Question: at which biaxial strain in the (0001) plane does the density of ZrSiC2 (P6_3mc) reach 4.592 g/cm³, within 0.010 g/cm³? Calculations with PBEsol in VASP are used to answer it. The available settings are restricted to -3, -2, -1 and 0 %.

Run 1 is made at 0 %. Result: 4.531 g/cm³. With the result too low, the search turns to the side indicated by physics: stretching a crystal usually lowers its density. Accordingly, -2 % is run next and returns 4.668 g/cm³.

A straight line through the last two runs reaches the target at about -0.9 %. The nearest available setting is -1 %, which gives 4.598 g/cm³. This meets the target of 4.592 g/cm³: at -1 % the value is 4.598 g/cm³. The search took three runs.